For Sr2TiNbO6 (P4/mmm), we look for the biaxial strain in the (110) plane that gives a density of 5.65 g/cm³ within 0.01 g/cm³. The density is calculated with PBEsol, using GPAW 26.7.0. For this question, the set of allowed settings is fixed: -1.6, -0.8, 0, +0.8 and +1.6 %.

Starting at +1.6 %, the calculation gives 5.39 g/cm³. The next run uses +0.8 % and gives 5.45 g/cm³. This choice follows from two facts: the value so far is too low, and stretching a crystal usually lowers its density. A linear estimate from the last two runs puts the target near −1.87 %. We use the closest available setting, −1.6 %. It gives 5.64 g/cm³. This is within the tolerance, so the search ends.